**Finding the biaxial strain in the (100) plane at which GeO2 (rutile) reaches a target maximum zone-centre phonon frequency without LO shift**

This search varies the biaxial strain in the (100) plane for GeO2 (rutile) until its maximum zone-centre phonon frequency without LO shift comes within 1.00 cm⁻¹ of 775.32 cm⁻¹. Each run uses PBE in VASP. Runs are possible only at 0, +0.8, +1.6 and +2.4 %.

A run at +2.4 % opens the search with 756.69 cm⁻¹.

The first run uses the setting at one end of the range and gives a value that is too low. Only settings on one side remain, so +0.8 % comes next. It gives 775.97 cm⁻¹.

That is within the tolerance. The search ends after two runs.